## Finding a suitable Debye temperature among crystals of space group P3m1 that contain tin

Among 11 crystals of space group P3m1 that contain tin, we search for one whose Debye temperature equals 341.19 K to within 10.00 K. Each candidate is calculated in turn with PET-MAD-S 1.6 in UPET 0.3.1.

The known mean atomic mass of each candidate is shown below.

| candidate | mean atomic mass (u) |
|---|---|
| SiSn2Pb5 | 162.7 |
| CsRbSnF6 | 50.1 |
| AuPdSnSb | 136.0 |
| Si3Ge2SnC2 | 46.5 |
| AgAuPd2Sn | 127.3 |
| Si2GeSnC2 | 45.3 |
| CuAg2Sn | 99.5 |
| Si3Sn | 50.7 |
| Si3Ge2Sn | 58.0 |
| CdSnPbTe3 | 136.9 |
| SiSn2Pb | 118.2 |

Earlier results for crystals of space group P3m1 that contain tin show that those with a higher mean atomic mass mostly have a lower Debye temperature. This trend guides the choice among the candidates. Starting with SiSn2Pb5, we obtain a Debye temperature of 137.90 K. Since the value is too low, we move to a crystal with a lower mean atomic mass, namely CuAg2Sn at 99.5 u. Its result is 175.57 K. That falls short of the target, which points to a lower mean atomic mass. The next candidate is Si3Ge2SnC2 (46.5 u), and it yields 461.19 K. A straight line through the last two results puts the target at a mean atomic mass of about 68.8 u. Among the remaining candidates, Si3Ge2Sn comes nearest, at 58.0 u, and it gives 360.47 K. The search can be summarised briefly. Its guiding rule and the values found so far indicate a mean atomic mass between 58.0 u and 99.5 u for the wanted crystal. No candidate left to try has a value in that window, and so the search concludes without a result. Across the four runs, the value nearest the mark was 360.47 K, obtained for Si3Ge2Sn.